Finding a crystal with a wanted longitudinal speed of sound among crystals that contain iron

Among 10 crystals that contain iron, one with a longitudinal speed of sound of 5.26 km/s, within 0.10 km/s, is sought. Candidates are calculated one at a time with PET-OMat-S in UPET. From earlier calculations, the mean nearest-neighbour distance of every candidate is already known.

| candidate | mean nearest-neighbour distance (Å) |
|---|---|
| Ga2FeO4 (spinel) | 2.03 |
| FeCoNi2 (I-4m2) | 2.49 |
| Fe2RuSn3 (Imma) | 2.64 |
| Fe2CoPt5 (I4/mmm) | 2.72 |
| K3Fe2Cl7 (I4/mmm) | 2.66 |
| MnFe2Ge (Heusler) | 2.46 |
| FeCo2Ni (I4/mmm) | 2.50 |
| Fe6CoPt (Amm2) | 2.49 |
| FeCo3Si3Ge (R3) | 2.32 |
| FeNiIr2 (P-6m2) | 2.56 |

Earlier results for crystals that contain iron show that those with a larger mean nearest-neighbour distance mostly have a lower longitudinal speed of sound, and this guides the choice.

1. The search starts with FeCo3Si3Ge, which gives 6.81 km/s.
2. That lies above the target. Choosing a larger mean nearest-neighbour distance leads to Fe2RuSn3, at 2.64 Å, which gives 4.46 km/s.
3. A straight line through the last two results puts the target at a mean nearest-neighbour distance of about 2.53 Å. Of those left, FeCo2Ni comes nearest (2.50 Å), and it gives 5.68 km/s.
4. Linear estimate from the last two results: a mean nearest-neighbour distance of about 2.55 Å. The closest remaining candidate is FeNiIr2, at 2.56 Å, giving 5.24 km/s.

This crystal is the one that was looked for, so the search ends here.